Task: find the biaxial strain in the (010) plane at which the volume per atom of SiGe2Sn (Pmm2) reaches 24.15 Å³, within 0.04 Å³. Calculations use PET-OMAD-S in UPET. The search is confined to -3, -2, -1 and 0 %, since runs are possible at these settings only.

At 0 %, the first calculation yields 24.79 Å³. The result so far is too high, and stretching a crystal usually gives it more volume. On that basis the search continues with -2 %, which returns 24.16 Å³. The search ends here, since the result is close enough to the target. Total: two runs.